Finding a wanted surface energy among films that contain tin

Find one of 8 films that contain tin whose surface energy is 0.53 J/m², within 0.03 J/m². You compute the candidates one after another using PBEsol in GPAW 26.7.0.

The following table shows, for each candidate, the mean nearest-neighbour distance that earlier calculations report.

| candidate | crystal structure | film | mean nearest-neighbour distance (Å) |
|---|---|---|---|
| Si3GeSnC3(11-20) | P3m1 | 8.4 Å | 1.949 |
| SnPbSeS(11-20) | R3m | 6.3 Å | 2.638 |
| Ca2SnO4(010) | Pbam | 9.7 Å | 2.122 |
| LiMgPdSn(110) | F-43m | 4.5 Å | 2.688 |
| CdSnAs2(110) | I-42d | 8.6 Å | 2.594 |
| Ge3SnTe4(010) | Cm | 8.4 Å | 2.801 |
| Si2GeSnC2(010) | Cm | 3.4 Å | 1.930 |
| Ge4SnTe5(010) | Cm | 8.4 Å | 2.797 |

For films that contain tin, previous calculations show that mean nearest-neighbour distance and surface energy mostly move in opposite directions. A larger mean nearest-neighbour distance thus points to a lower surface energy, and we choose accordingly. Ge4SnTe5(010) comes first, with a surface energy of 0.33 J/m². Since the value falls short of the target, CdSnAs2(110) comes next, with a smaller mean nearest-neighbour distance of 2.594 Å. It gives 0.55 J/m². That matches the target of 0.53 J/m², and the search ends after two runs.